At which pressure does the basal-plane lattice thermal conductivity at 300 K of LaLuO3 (P3m1) come to 6.8 W/(m K)? The tolerance is 0.3 W/(m K). Runs are done with PBEsol in VASP. Calculations can be done for 0, 3, 6 and 12 GPa and for no other settings.

First setting 0 GPa. The value comes out as 4.1 W/(m K).
Run one was at an extreme setting. The value was below the target. Only one direction is left to search. 6 GPa was tried next. Result: 6.9 W/(m K).
The target was 6.8 W/(m K). This result is within the tolerance. No further runs are needed.
An interpolated estimate for exactly 6.8 W/(m K): about 5.79 GPa.